The question is which biaxial strain in the (001) plane gives LiInO2 (I4_1/amd) a minimum direct gap of 2.591 eV, to within 0.006 eV, and it is answered by PBE calculations in FLEUR MaX-R8.1. The calculations use crystal structures that had already been relaxed with another method, PBEsol. Here the available settings are -1, 0, +1 and +2 %, and results exist for no others.

At 0 %, the first run gives a value of 2.618 eV. Since the result is too high and a single point gives no direction, a second run at -1 % is needed. It yields 2.635 eV. Drawing a straight line through the last two results, we expect the target near +1.6 %. We therefore run at +2 %, the closest available setting, and obtain 2.512 eV. The target now lies between the results at 0 % and +2 %, so the next run is at +1 %, between the two. It gives 2.587 eV. Since this lies within the tolerance of the target value, we stop here, having made four runs in total. Interpolating between the runs, we estimate that a value of exactly 2.591 eV would lie at about +0.87 %.

In order of execution, the runs just described are summarised below.

| strain (%) | minimum direct gap (eV) |
|---|---|
| 0 | 2.618 |
| -1 | 2.635 |
| 2 | 2.512 |
| 1 | 2.587 |